We look for a crystal among 13 crystals of space group Pmn2_1 that contain germanium with a minimum optical phonon frequency of 97 cm⁻¹. A deviation of up to 2 cm⁻¹ is accepted. Each candidate is calculated separately with UPET 0.3.1 at the PET-OMat-S level.

The table below shows the bulk modulus for each candidate. These values come from earlier calculations.

```
candidate,bulk modulus (GPa)
NiIrGe2,145.5
ZrNiGe2,102.1
TiNiGePb,65.0
Ni4SiGe3,139.6
ZrTiGe2,123.3
TiCoGe2,133.2
ZrPtGe2,113.7
NiIrSiGe,164.4
Ti2CoNiGe2,155.4
TiIrGe2,140.2
MoSiGe,165.3
TiNiSiGe,132.0
SrHfRu2Ge2,68.5
```

Earlier results for crystals of space group Pmn2_1 that contain germanium show a trend. Those with a higher bulk modulus mostly have a higher minimum optical phonon frequency. We use this to guide the choice. First up is TiIrGe2, with a minimum optical phonon frequency of 68 cm⁻¹. Below target. The next choice is MoSiGe, with a higher bulk modulus of 165.3 GPa. Its result is 115 cm⁻¹. From a linear estimate, the target sits at a bulk modulus of about 155.7 GPa. Ti2CoNiGe2 (155.4 GPa) is the closest candidate left. We get 98 cm⁻¹. This is the crystal the search was after. It took three runs to find it.